Searching crystals of space group Imm2 for a wanted bulk modulus

Which of these 10 crystals of space group Imm2 has a bulk modulus of 69 GPa, within 1 GPa? The bulk modulus is calculated with GFN1-xTB in tblite 0.8.0, one candidate at a time.

Here is the mean nearest-neighbour distance for each candidate, taken from earlier calculations.

```
candidate  mean nearest-neighbour distance (Å)
In5As3P2                                 2.595
Ga2InAs3                                 2.472
AlGa4As5                                 2.466
B3PN2                                    1.647
Ga5AsP4                                  2.444
Al5AsP4                                  2.392
Si3Ge2Sn                                 2.462
Al2In3P5                                 2.432
Al4GaP5                                  2.404
In5AsP4                                  2.586
```

For crystals of space group Imm2, earlier results point to a rule: a larger mean nearest-neighbour distance usually means a lower bulk modulus. That guides the choice of candidates.

First up is In5As3P2. Its bulk modulus comes out at 58 GPa. Too low. We move to a smaller mean nearest-neighbour distance and try In5AsP4 (2.586 Å), which gives 64 GPa. That is too low, so next comes a crystal with a smaller mean nearest-neighbour distance: Ga2InAs3, at 2.472 Å. It gives 61 GPa. Ga2InAs3 didn't behave as the rule of thumb suggests, and the result drifted from the target. Other factors besides the mean nearest-neighbour distance matter here, and we keep going. Since that is too low, we pick Ga5AsP4, whose mean nearest-neighbour distance is smaller at 2.444 Å. Its result is 67 GPa. Since that is too low, we pick Al2In3P5, whose mean nearest-neighbour distance is smaller at 2.432 Å. Its result is 69 GPa. This crystal is the one we were after, and the search ends.